The question is at which biaxial strain in the (001) plane the density of Mn2Fe3 (Fmmm) reaches 8.81 g/cm³, within 0.03 g/cm³. I answered it with MACE-MPA-0 calculations in MACE 0.3.16. I can only run the calculations at -3.6, -2.4, -1.2 and 0 %, so the answer has to come from one of those settings.

I started at 0 % and got 8.24 g/cm³. So far the value is too low. We know that stretching a crystal usually lowers its density, so the next setting I tried was -2.4 %. It gave 8.61 g/cm³. Fitting a straight line to the last two points puts the target near -3.7 %, so I ran the closest available setting, -3.6 %, and got 8.81 g/cm³. That falls inside the tolerance, and the search took three runs in total.